Crystals that contain rubidium: screening by effective electron mass

Which of 10 crystals that contain rubidium has an effective electron mass of 0.372 mₑ, within 0.010 mₑ? Candidates are calculated one at a time with PBEsol in VASP 6.6.1. Earlier calculations already give the minimum direct gap of every candidate, listed below.

\begin{tabular}{lrr}
\hline
candidate & structure & minimum direct gap (eV) \\
\hline
RbI & rock salt & 3.79 \\
RbN3 & P4/mmm & 3.70 \\
Rb2CuBiCl6 & Fm-3m & 1.83 \\
CsRbPb2Br6 & P4/mmm & 1.42 \\
RbGaO2 & Fd-3m & 2.56 \\
RbKNaInCl6 & F-43m & 3.14 \\
RbAlPBr & Cc & 1.97 \\
RbAsF6 & R-3 & 5.21 \\
RbHf2AlO6 & P4/mmm & 2.52 \\
RbSn2Sb3O12 & R-3 & 1.80 \\
\hline
\end{tabular}

Guiding the choice: in earlier results for crystals that contain rubidium, those with a larger minimum direct gap mostly had a larger effective electron mass.

First candidate: RbN3, with an effective electron mass of 0.618 mₑ.

Too high. Next is RbHf2AlO6, which has a smaller minimum direct gap (2.52 eV), giving 0.470 mₑ.

The linear estimate from the last two results is a minimum direct gap of about 1.74 eV. Of the crystals left, RbSn2Sb3O12, at 1.80 eV, is nearest, and it gives 0.380 mₑ.

That matches the target within tolerance, and the search ends with this crystal.